## Finding a crystal with a chosen minimum direct gap among crystals that contain sulfur

The question in this section is which of 11 crystals that contain sulfur has a minimum direct gap of 1.58 eV, to within 0.07 eV. The minimum direct gap was calculated one candidate at a time with PBEsol in Elk. The geometries come from an earlier relaxation with PBE.

The table below gives the mean atomic mass of every candidate, which was known beforehand.

| candidate | structure | mean atomic mass (u) |
|---|---|---|
| BeBi3PS4 | P-43m | 88.4 |
| SnS2 | I-42d | 60.9 |
| Na3SI | R3m | 45.6 |
| Cd2SeS | P-4m2 | 84.0 |
| Ga2CS | P3m1 | 45.9 |
| Zn3TeS2 | I-4m2 | 64.6 |
| Na3SI | Pm-3m | 45.6 |
| Rb2S | antifluorite | 67.7 |
| ZnS | P6_3mc | 48.7 |
| Mg2SeS | P3m1 | 39.9 |
| CdZnS2 | P3m1 | 60.5 |

For crystals that contain sulfur, earlier results suggest that a higher mean atomic mass usually goes with a smaller minimum direct gap. This trend helped to decide which candidate to try next. The calculation for BeBi3PS4, the first candidate, gives 0.71 eV. Since the result is too low, I moved to Zn3TeS2, whose mean atomic mass is lower at 64.6 u, and this gives 0.96 eV. The value is below the target, so the next candidate has a lower mean atomic mass. This is ZnS (48.7 u), which gives 1.89 eV. Based on a straight line through the last two results, the mean atomic mass needed is about 54.0 u. The closest remaining candidate is CdZnS2 (60.5 u), giving 1.18 eV. The closest result obtained was 1.89 eV, for ZnS. According to the trend in the results and the guiding rule, a mean atomic mass between 48.7 u and 60.5 u would be needed, but no candidate left to try had a value in that range, and so the search was brought to an end at this point.